# Which share of Ag replaced by Pd brings Ag (fcc) to the desired mean nearest-neighbour distance

The task was to determine the share of Ag replaced by Pd that brings the mean nearest-neighbour distance of Ag (fcc) to 2.736 Å within 0.006 Å. I used PET-OMAD-S in UPET for this. Runs are possible only at the following settings: 0, 25, 50, 75 and 100 %.

A first run at 75 % gave a value of 2.768 Å.

Since the value was too high and the direction was not yet known, I made a second run at 100 %, obtaining 2.739 Å. As this is within the tolerance, no further runs were needed. The search took two runs in total.